I want the pressure at which TiC (rock salt) has a shear modulus of 207.4 GPa, to within 1.0 GPa. The runs are PBEsol calculations in VASP. Runs are possible at 0, 3, 6 and 12 GPa only, so I have to work with those points.

Starting point: 0 GPa, giving 188.0 GPa. With the first run at an end of the range and its value too low, only settings on one side remain. I tried 6 GPa and got 198.1 GPa. The linear estimate from the last two runs is about 11.5 GPa. Nearest setting available: 12 GPa. Result: 207.6 GPa. That is inside the tolerance, and I need no further runs.